# A crystal with the wanted maximum zone-centre phonon frequency without LO shift among crystals that contain tantalum

The question is which of 15 crystals that contain tantalum has a maximum zone-centre phonon frequency without LO shift of 784 cm⁻¹, within 20 cm⁻¹. I calculate the maximum zone-centre phonon frequency without LO shift with PET-OMAD-S in UPET, one candidate at a time.

From earlier calculations, the candidates have the following values of mean nearest-neighbour distance.

<table>
<tr><th>candidate</th><th>mean nearest-neighbour distance (Å)</th></tr>
<tr><td>TaNbN (P4/nmm)</td><td>2.1967</td></tr>
<tr><td>YTaC2 (R-3m)</td><td>2.2931</td></tr>
<tr><td>HfTaC2 (Cm)</td><td>2.2358</td></tr>
<tr><td>TaSiC2 (P6_3mc)</td><td>1.9564</td></tr>
<tr><td>TaNbSi2Ge2 (Cm)</td><td>2.6806</td></tr>
<tr><td>ZrTaSi2 (Amm2)</td><td>2.6328</td></tr>
<tr><td>Hf2TaC2N (P-3m1)</td><td>2.2466</td></tr>
<tr><td>TiTa2NbN4 (I-4m2)</td><td>2.1563</td></tr>
<tr><td>Ba2YTaO6 (Fm-3m)</td><td>2.2113</td></tr>
<tr><td>TaNbSi2C4 (P3m1)</td><td>1.9538</td></tr>
<tr><td>Ta2NbGe6 (C222)</td><td>2.6514</td></tr>
<tr><td>TaWSi2Ge2 (Cmmm)</td><td>2.6715</td></tr>
<tr><td>Ti3Ta3Cu2Ru4 (P-3m1)</td><td>2.6332</td></tr>
<tr><td>TaNbMo2 (Heusler)</td><td>2.7669</td></tr>
<tr><td>Ta3NbC4 (I4/mmm)</td><td>2.2153</td></tr>
</table>

I let earlier results for crystals that contain tantalum guide the choice. In those, the maximum zone-centre phonon frequency without LO shift is mostly lower where the mean nearest-neighbour distance is larger.

First comes Ta2NbGe6. Its maximum zone-centre phonon frequency without LO shift is 255 cm⁻¹. The value is too low. Next is TaSiC2, with a smaller mean nearest-neighbour distance of 1.9564 Å, and it gives 744 cm⁻¹. That is too low, so I take a crystal with a smaller mean nearest-neighbour distance next: TaNbSi2C4, whose mean nearest-neighbour distance is 1.9538 Å. It gives 797 cm⁻¹. TaNbSi2C4 meets the target with 797 cm⁻¹, after three runs.